Reaching a chosen minimum direct gap in HgSnCO (R3m) by adjusting the thickness of a film with (11-20) faces

For HgSnCO (R3m), the thickness of a film with (11-20) faces giving a minimum direct gap of 1.03 eV within 0.04 eV is sought through r2SCANh calculations in the unnamed plane-wave code. Before the present calculations, each structure was relaxed with PBE. Runs are available at 3.6, 7.2, 10.9 and 14.5 Å and at no intermediate values.

We start at 7.2 Å and obtain 1.42 eV.

The value exceeds the target. Since a single run gives no direction, we try 3.6 Å next, obtaining 1.71 eV.

The wrong direction was taken last time. A run at 14.5 Å returns 0.82 eV.

The target lies between the results at 7.2 Å and 14.5 Å, so 10.9 Å is tried next. It gives 1.04 eV.

This value is within the tolerance, and the search stops here after four runs.